Ba2ZrTiO6 (Fm-3m): setting volume per atom by biaxial strain in the (110) plane

At which biaxial strain in the (110) plane does Ba2ZrTiO6 (Fm-3m) reach a volume per atom of 13.81 Å³, within 0.03 Å³? Runs with PBEsol in VASP 6.6.1 answer this. The available settings are -1.6, -0.8, 0, +0.8 and +1.6 %, and no others can be run.

Run 1: 0 %, result 13.51 Å³. Current result: too low. Because stretching a crystal usually gives it more volume, +1.6 % is the setting to try next. The run gives 13.80 Å³. At +1.6 % the result, 13.80 Å³, meets the target of 13.81 Å³.